This search determines the thickness of a film with (11-20) faces that brings the minimum direct gap of MgZn3Te2S2 (P3m1) to 2.127 eV, within 0.050 eV. Calculations use PBE and are performed in Quantum ESPRESSO 7.5. Runs are available only at the following settings: 4.2, 6.3, 8.3 and 10.4 Å.

The initial calculation at 4.2 Å yields 2.757 eV. The first run used a setting at one end of the available range and gave a value above the target. Only settings on one side remain. The next run uses 8.3 Å and gives 1.974 eV. A setting between 4.2 Å and 8.3 Å is required, so the next run is at 6.3 Å. The value obtained is 2.107 eV. The tolerance is met. No further runs are made.